Which of 14 hydrogen-doped crystals has a substitution energy of 7.102 eV, within 0.200 eV? We calculate the substitution energy for one candidate at a time, with PBEsol in the unnamed code.

Earlier calculations give the change in volume per atom of each candidate. The table below lists them.

```
candidate	crystal structure	defect	change in volume (%)
HfO2	Pca2_1	H-doped, cell of 24 atoms	-0.36
In2O3	Ia-3	H-doped, cell of 40 atoms	0.99
Ca2SnO4	Pbam	H-doped, cell of 56 atoms	0.57
In2Si2O7	Fd-3m	H-doped, cell of 44 atoms	0.02
CaO	rock salt	H-doped, cell of 54 atoms	0.20
Zn4SiSnO8	F-43m	H-doped, cell of 56 atoms	1.49
WN	WC type	H-doped, cell of 36 atoms	-0.41
Li2O	antifluorite	H-doped, cell of 48 atoms	2.04
Ge	P6_3/mmc	H-doped, cell of 48 atoms	-2.28
NaLiNb2O6	R3	H-doped, cell of 40 atoms	-0.10
BaTiO3	R3m	H-doped, cell of 35 atoms	-0.96
CsOs2O6	Fd-3m	H-doped, cell of 36 atoms	-0.44
Mg3ZnO4	R-3m	H-doped, cell of 32 atoms	1.75
LiTi2O4	Imm2	H-doped, cell of 35 atoms	-0.06
```

Among hydrogen-doped crystals, a larger change in volume per atom mostly goes with a higher substitution energy. Earlier results show this. It guides our choice. The search begins with H-doped CaO, which gives 6.031 eV. Too low. We need a larger change in volume per atom, so we take H-doped In2O3 (0.99 %). It gives 3.677 eV. The rule of thumb did not work for H-doped In2O3. Its result lies further from the target. The change in volume per atom is only part of the story. We go on. Being too low, this pointed to a crystal with a larger change in volume per atom. The choice was H-doped Li2O, with 2.04 %, and it gave 7.235 eV. With this crystal the search is complete.